Band gap of crystals of four elements and selection of a candidate

This search concerns 15 crystals of four elements, of which one with a band gap within 0.20 eV of 2.75 eV is to be found. Each candidate is evaluated separately in the unnamed code with PBE. The formation energy of each candidate is known from earlier calculations and is listed below.

```
candidate    structure  formation energy (eV/atom)
NaLaZr2O6         Cmmm                       −3.13
LaScSi2O7           C2                       −3.16
Mn2Fe4CoPt      P4/mmm                        0.05
GaIn2As2P         P3m1                       −0.25
Sc2Ga3InN6          Cm                       −0.52
HfTi2Pb3O9      P4/mmm                       −2.33
HfTi5W2C8         C2/m                       −0.69
Sc6In2CN         Fm-3m                       −0.92
ScTaFeCo          P4mm                       −0.25
Ge3SnTe2Se2         Pm                       −0.20
LuSc2AlO6           R3                       −3.31
ZnIn2SnO6        P-6m2                       −1.37
BaCaNCl            R3m                       −1.42
TaCo3Ru3Mo          Pm                       −0.12
BaCa3Zn2N4        Amm2                       −0.54
```

The choice of candidates is guided by earlier results for crystals of four elements, in which a higher formation energy mostly goes with a smaller band gap.

Sc2Ga3InN6 was calculated first and yielded 1.14 eV. To bring the value up, the next pick had a lower formation energy. It was BaCaNCl, whose formation energy was −1.42 eV/atom, and the result was 1.79 eV. Joining the last two results by a straight line, the target corresponds to a formation energy of approximately −2.75 eV/atom. The calculation for NaLaZr2O6, the nearest remaining candidate at −3.13 eV/atom, gave 2.67 eV. The value falls within the tolerance, so the search was stopped at this crystal.